Here the goal is a volume per atom of 28.330 Å³, to within 0.600 Å³, among 9 crystals of space group P2_1/m that contain tin. I did the calculations one by one with MACE-MPA-0 in MACE 0.3.16. I started from the mean atomic mass, which is known for all candidates:

| candidate | mean atomic mass (u) |
|---|---|
| HfSnO4 | 60.2 |
| Na2SnSbCO7 | 34.2 |
| SiGeSn2 | 84.5 |
| Ge2SnN4 | 45.7 |
| Na2SnPCO7 | 26.6 |
| Si2SnN4 | 33.0 |
| SiSn2C | 69.4 |
| Ag3SnP7 | 59.9 |
| CdSn2Te2Se | 114.0 |

Among crystals of space group P2_1/m that contain tin, a higher mean atomic mass has mostly gone with a larger volume per atom in earlier results. I relied on that when picking candidates.

I began with Si2SnN4. Its volume per atom comes out at 12.604 Å³.

To bring the value up, CdSn2Te2Se is chosen for its higher mean atomic mass (114.0 u). Result: 29.748 Å³.

Since the value is too high, the next choice is SiSn2C, whose mean atomic mass is lower at 69.4 u. The result is 21.393 Å³.

The value is too low, so SiGeSn2 is tried next for its higher mean atomic mass of 84.5 u. It gives 28.075 Å³.

So this crystal is the answer, after four runs.